For W2C (P-31m), the biaxial strain in the (0001) plane that gives a mean nearest-neighbour distance of 2.085 Å within 0.001 Å is determined with rSCAN, using VASP 6.6.1. Only the settings -2.25, -1.5, -0.75 and 0 % are available for runs.

The first run, at 0 %, gives 2.097 Å. Because stretching a crystal usually moves its atoms apart, and the value so far is too high, the search was moved to -0.75 %. A value of 2.090 Å was found. The last two runs, joined by a straight line, point to about -1.29 %. The nearest setting that can be used is -1.5 %, where 2.085 Å is found. With this, 2.085 Å is reached within the tolerance, and no further setting is tried.